For 14 crystals that contain yttrium, the task is to find one whose elastic constant C44 equals 98 GPa within 3 GPa, by calculating the elastic constant C44 of single candidates in CP2K with rev-vdW-DF2. The table below lists the mean nearest-neighbour distance of the candidates, as determined in earlier calculations.

```
candidate     structure  mean nearest-neighbour distance (Å)
YZn           CsCl type                               3.0824
CaYAsS           P4/mmm                               2.8752
YP            rock salt                               2.8276
YAs           rock salt                               2.9062
YAlN2              R-3m                               2.2184
YSb           rock salt                               3.0994
YN            rock salt                               2.4489
YAl2        cubic Laves                               2.9402
YAuSn      half-Heusler                               2.9115
Li3Y              Fm-3m                               3.1232
YPd3         Cu3Au type                               2.9022
YCd3              Fm-3m                               3.0974
YAl2InN4          P-42m                               2.0095
CaYSbS           P4/mmm                               2.9820
```

Earlier results for crystals that contain yttrium show that those with a larger mean nearest-neighbour distance mostly have a lower elastic constant C44. This is used to guide the choice of candidates. Starting with CaYAsS, a value of 40 GPa was obtained. Being below the target, the result points to a smaller mean nearest-neighbour distance. For YAlN2 (mean nearest-neighbour distance 2.2184 Å), the calculation gave 99 GPa. With this result inside the tolerance, the search among the crystals was concluded after two runs.